Here 10 crystals that contain arsenic are searched for a minimum direct gap of 1.05 eV, within 0.07 eV. PW91 runs in VASP take them one after another. All crystals were relaxed with PBEsol first. The mean atomic mass is already known for every candidate:

| candidate | structure | mean atomic mass (u) |
|---|---|---|
| GaAlAs2 | Cm | 61.64 |
| YAlAsN | P3m1 | 51.20 |
| Al2Ga4AsP5 | Pmm2 | 46.89 |
| Al6SbAs3P2 | P31m | 47.53 |
| In3AsP2 | P3m1 | 80.22 |
| ScAlAsN | P3m1 | 40.22 |
| TaAsO4 | Cmmm | 53.31 |
| CdAs | Pbca | 93.67 |
| Al2AsP | R3m | 39.96 |
| CaMg2BiAs | P3m1 | 74.52 |

In earlier results on crystals that contain arsenic, mean atomic masses and minimum direct gaps mostly move in opposite directions: a higher mean atomic mass, a smaller minimum direct gap. That guides the choice.

First up: CdAs. Result: 0.38 eV.

Below target, so CaMg2BiAs is chosen for its lower mean atomic mass of 74.52 u. It yields 0.61 eV.

Too low. A crystal with a lower mean atomic mass comes next: TaAsO4, at 53.31 u. It gives 1.08 eV.

With this result, the crystal sought is identified.